Which of 13 crystals of the CsCl type has an elastic constant C12 of 72.5 GPa, within 6.0 GPa? The elastic constant C12 is calculated for one candidate at a time with PET-OMat-S in UPET 0.3.1.

Earlier calculations give the volume per atom of each candidate:

```
candidate  volume per atom (Å³)
CuRh                      13.09
AlNi                      12.02
AlCo                      11.59
VFe                       11.91
MgSc                      23.27
TiZn                      15.57
AlIr                      13.69
AlRh                      13.51
LiIn                      19.76
ZrZn                      18.63
ScCu                      17.17
ZnCo                      11.95
CoPt                      13.56
```

Earlier results for crystals of the CsCl type show that those with a larger volume per atom mostly have a lower elastic constant C12. This guides the choice among the candidates. The calculation for AlRh, the first candidate, gives 140.1 GPa. To lower the result, we choose ScCu, whose volume per atom of 17.17 Å³ is larger. The calculation gives 69.8 GPa. The search stops here, since this crystal meets the requirement. It took two runs.